Which of 12 crystals that contain strontium has a formation energy of −0.989 eV/atom, within 0.080 eV/atom? The formation energy is calculated for one candidate at a time. The calculations use PBEsol in VASP 6.6.1. Each candidate's volume per atom comes from an earlier calculation. The table gathers these values.

| candidate | volume per atom (Å³) |
|---|---|
| BaNa4SrCd2Sb4 (Pm) | 29.68 |
| Sr2VAsO6 (P4/mmm) | 11.60 |
| Sr6AlInN6 (P-6) | 19.47 |
| SrICl (half-Heusler) | 34.79 |
| SrMg2AsP (P3m1) | 23.67 |
| BaSrBiSb5 (P4/mmm) | 29.39 |
| Sr2FeWO6 (Fm-3m) | 12.33 |
| SrSi6N8 (Imm2) | 11.77 |
| SrHfO2 (R3m) | 18.23 |
| BaSrLi2P2 (Imm2) | 23.17 |
| BaSrTiNbO6 (P4/mmm) | 12.79 |
| Sr2HfPbO6 (P4/m) | 14.06 |

The choice is guided by earlier results. In crystals that contain strontium, the volume per atom and the formation energy mostly rise together. A larger volume per atom points to a higher formation energy.

The first candidate is SrSi6N8. Its formation energy comes out at −1.265 eV/atom. The value falls short. So the search moves to a larger volume per atom. Next is Sr2HfPbO6, with 14.06 Å³. It yields −2.635 eV/atom. Against the rule of thumb, Sr2HfPbO6 moved the result away from the target. The volume per atom is not the only factor. The search continues. Since the value is too low, we pick BaSrBiSb5, whose volume per atom is larger at 29.39 Å³. The calculation gives −0.460 eV/atom. Use a straight line through the two latest results. It suggests a volume per atom of about 25.66 Å³. The nearest candidate left is SrMg2AsP, at 23.67 Å³. It gives −0.965 eV/atom. This is the crystal we were looking for.